Find the pressure at which CO2 (P3_221) has a change in volume per atom of −1.597 %, within 0.200 %. The runs use SevenNet-l3i5+D3(BJ) in SevenNet 0.13.0. We may compute the crystal at 2.5, 5, 7.5 and 10 GPa and at no other setting.

Start at 5 GPa: the result is −3.172 %. Too low. A single run does not tell the direction, so we try 10 GPa as well and get −6.206 %. A straight line through the last two runs reaches the target at about 2.4 GPa. The nearest available setting is 2.5 GPa, which gives −1.577 %. This is within the tolerance, and the search stops here, after three runs.